# Matching a set value of minimum direct gap in a screen of crystals that contain magnesium

The aim was to identify, among 10 crystals that contain magnesium, a crystal whose minimum direct gap equals 0.52 eV to within 0.10 eV. Calculations at the r2SCAN level were run with VASP for one candidate at a time.

Values of formation energy from earlier calculations are collected below for all candidates.

```
candidate            formation energy (eV/atom)
MgHgSe2 (P6_3mc)                         -0.840
MgIn4CdTe8 (F-43m)                       -0.485
Mg4HgTe5 (I-4)                           -0.878
MgZn3O4 (P3m1)                           -1.979
Mg3ZnSi2Ge2O12 (P1)                      -2.584
Mg4Si3GeN8 (P1)                          -1.257
MgAg2GeSe4 (I-42m)                       -0.531
CsMg4AsN2 (P4/mmm)                       -0.572
MgZnCd2Te4 (Cm)                          -0.675
MgZnSe2 (I-42d)                          -1.147
```

Since, for crystals that contain magnesium, a higher formation energy has mostly been accompanied by a smaller minimum direct gap in earlier results, candidates are chosen with this in view.

For MgZn3O4, calculated first, the result was 1.67 eV.

The value exceeds the target. Accordingly, MgZnSe2, whose formation energy is higher at -1.147 eV/atom, was calculated next and yielded 2.59 eV.

For MgZnSe2, the deviation from the target increased, in contradiction to the rule of thumb. Factors other than the formation energy must contribute, and further candidates were considered. A result above the target was obtained, so MgAg2GeSe4 was selected, having a higher formation energy of -0.531 eV/atom. The calculation gave 0.57 eV.

The target of 0.52 eV is thus met within the tolerance, and the search is concluded after three runs.